We search 15 films with (100) faces for an ionisation energy of 6.5 eV, within 0.1 eV, using HSE06@PBE calculations in GPAW, one candidate after another. Before these calculations, the structures had been relaxed with another method, r2SCAN. For each candidate, the band gap was obtained in earlier calculations. The values are collected here.

| candidate | crystal structure | film | band gap (eV) |
|---|---|---|---|
| AlGa2SbAs2(100) | I-4m2 | 8.2 Å | 1.381 |
| Ga2Te5(100) | I4/m | 11.8 Å | 1.714 |
| Ca4Bi2O(100) | I4/mmm | 9.4 Å | 0.650 |
| RbAuI3(100) | C2/m | 5.9 Å | 1.371 |
| NaBF4(100) | Cmcm | 10.2 Å | 10.150 |
| SiGe2(100) | C2/m | 5.9 Å, H-capped | 2.113 |
| Cd5SeS4(100) | Imm2 | 6.2 Å | 2.539 |
| MgZn4S5(100) | Imm2 | 7.6 Å | 3.781 |
| BSbO4(100) | I-4 | 12.0 Å | 4.166 |
| GaAlAs2(100) | Pmn2_1 | 8.0 Å | 1.749 |
| Ga2O3(100) | C2/m | 17.9 Å | 3.942 |
| Zn2CdS3(100) | Cmc2_1 | 17.8 Å | 3.108 |
| GaTlTe2(100) | I4/mcm | 4.2 Å | 1.293 |
| BaH2(100) | Pnma | 9.9 Å | 3.792 |
| Al3As2P(100) | I-4m2 | 6.0 Å | 1.014 |

The choice is guided by earlier results for films with (100) faces, where a higher ionisation energy is mostly found together with a larger band gap.

1. Starting with MgZn4S5(100), the result is 7.0 eV.
2. The result is too high, so the search moves to a smaller band gap. For Zn2CdS3(100), with 3.108 eV, the value is 7.0 eV.
3. Too high. A smaller band gap is needed, so Cd5SeS4(100) (2.539 eV) is next, giving 6.5 eV.

Here the search ends, since this is the crystal we wanted.